Biaxial strain in the (0001) plane as a control on the density of WMoSeS3 (P3m1)

Using MACE-MPA-0+D3(BJ) in MACE, we look for the biaxial strain in the (0001) plane that brings the density of WMoSeS3 (P3m1) to 6.749 g/cm³, allowing a tolerance of 0.007 g/cm³. Calculations are available only at the following settings: -0.5, 0, +0.5 and +1 %.

A first calculation at 0 % gives a value of 6.843 g/cm³. The current value is too high, and the physics offers a clear guide here: stretching a crystal usually lowers its density. Following this, the search turns to +0.5 %, where the value is 6.794 g/cm³.

From a linear estimate based on the last two runs, the target should lie near +0.96 %. A run at the nearest available setting, +1 %, gives 6.746 g/cm³. The value falls within the tolerance, and the search stops here, having used three runs.